We search 11 crystals of space group Cm for a minimum direct gap of 1.1 eV, allowing 0.1 eV. The candidates are calculated one after another with LDA, using GPAW. The structures used here come from an earlier relaxation with r2SCAN. For all candidates, the mean atomic mass is known in advance:

| candidate | mean atomic mass (u) |
|---|---|
| Al6SbAs2P3 | 44 |
| ZnCd3Se2S2 | 78 |
| Rb2Au2I5Cl | 123 |
| AlGa2P3 | 43 |
| Ge2Bi2Te3S2 | 112 |
| Ga4As3P | 67 |
| Hf2TiGeO8 | 50 |
| MgZn2CdS4 | 49 |
| MgZn3O4 | 36 |
| MgCd5S6 | 65 |
| Ga2InAsP2 | 65 |

In crystals of space group Cm, as earlier results show, the minimum direct gap is mostly smaller where the mean atomic mass is higher. This points to which candidate to take. The first candidate is MgZn2CdS4, with a minimum direct gap of 1.7 eV. Since the value is too high, we choose Ga4As3P, whose mean atomic mass is higher, at 67 u. Its result is 0.6 eV. To bring the value up, we pick a crystal whose mean atomic mass is lower: Hf2TiGeO8, at 50 u. The result is 3.0 eV. The result is above the target. We therefore turn to a crystal with a higher mean atomic mass, namely MgCd5S6 (65 u), and obtain 1.1 eV. This meets the target: MgCd5S6 gives 1.1 eV, close enough to 1.1 eV.